This search varies the biaxial strain in the (001) plane for Cu4SbAs (P4mm) until its mean nearest-neighbour distance comes within 0.0006 Å of 2.5431 Å. Each run uses PBE in VASP 6.6.1. Runs are possible only at 0, +0.75, +1.5 and +2.25 %.

Starting at 0 %, the calculation returns 2.5520 Å. The opening run takes an extreme setting. Its value comes out too high, so only the settings on one side stay in play. Next is +1.5 %, which gives 2.5448 Å. The change points the right way but falls short. We continue to +2.25 % and get 2.5417 Å. No setting reaches 2.5431 Å within the tolerance. +1.5 % and +2.25 % are neighbours, and their results bracket the target, but neither lies within the tolerance. The closest is +2.25 %, with 2.5417 Å. A straight line between the two results reaches 2.5431 Å at about +1.91 %.